Using PBE in Quantum ESPRESSO 7.5, we search for the shear strain between [11-20] and [1-100] that gives LaYO3 (P-3m1) a minimum direct gap of 3.731 eV, within 0.006 eV. At settings other than 0, +1.12, +2.25 and +3.38 %, no runs could be done.

A first run at +1.12 % results in 3.715 eV.
The value is too low. Since a single run does not show the direction, a second run follows at +3.38 %, giving 3.646 eV.
The last step went the wrong way, so the next run is at 0 %, on the other side. It gives 3.745 eV.
The neighbouring settings 0 % and +1.12 % gave results on either side of 3.731 eV, but neither came within the tolerance. The closer of the two was 0 %, with 3.745 eV. A straight line between the two results reaches 3.731 eV at about +0.5 %.